## Target minimum direct gap among crystals that contain magnesium

Here I try to find, out of 8 crystals that contain magnesium, one whose minimum direct gap is 2.025 eV within 0.070 eV. Each candidate is calculated separately with LDA in VASP 6.6.1.

The mean atomic mass of each candidate is already known and is listed below.

| candidate | mean atomic mass (u) |
|---|---|
| MgSnO3 (R-3) | 38.2 |
| Mg4CdO5 (Immm) | 29.0 |
| Mg6ZnCdO8 (Cmmm) | 28.2 |
| MgZnTe2 (P3m1) | 86.2 |
| MgSiO3 (C2/m) | 20.1 |
| MgZrInIr (F-43m) | 105.6 |
| MgZn3Be2Se6 (P31m) | 59.4 |
| Mg3ZnO4 (P3m1) | 25.3 |

My choice was guided by earlier results for crystals that contain magnesium. In these, a higher mean atomic mass mostly comes with a smaller minimum direct gap. MgZrInIr comes first, and its minimum direct gap is 1.318 eV. To bring the value up, I pick MgZnTe2, with a lower mean atomic mass (86.2 u), and get 1.343 eV. The result is too low. I move to a lower mean atomic mass and try MgZn3Be2Se6 (59.4 u), which gives 2.071 eV. With this result, the search is complete. This is the crystal I was after.